Among 10 crystals that contain sulfur, one with a density of 7.965 g/cm³ (tolerance 0.100 g/cm³) is sought. Each candidate is calculated separately, LDA+U in Quantum ESPRESSO. Each candidate's mean atomic mass is known in advance, as follows:

| candidate | structure | mean atomic mass (u) |
|---|---|---|
| HfTiS6 | Pm | 52.34 |
| TiS2 | Fd-3m | 37.33 |
| Cd4SeS3 | P3m1 | 78.10 |
| Cr2CdS4 | spinel | 49.23 |
| MnPS3 | C2/m | 36.42 |
| HfS3 | P2_1/m | 68.67 |
| Hg4SeS3 | P3m1 | 122.19 |
| MnCr2S4 | spinel | 41.02 |
| Zn4SeS3 | P3m1 | 54.58 |
| MgZn3S4 | P3m1 | 43.59 |

For crystals that contain sulfur, earlier results link mean atomic mass and density: where the mean atomic mass is higher, the density is mostly higher as well. This sets the order of the search. The first candidate is MnCr2S4. Its density comes out as 3.772 g/cm³. Too low. Hg4SeS3, whose mean atomic mass is 122.19 u, is higher in mean atomic mass and gives 7.970 g/cm³. That is within the tolerance around the target of 7.965 g/cm³, so this crystal is the answer. The search took two runs.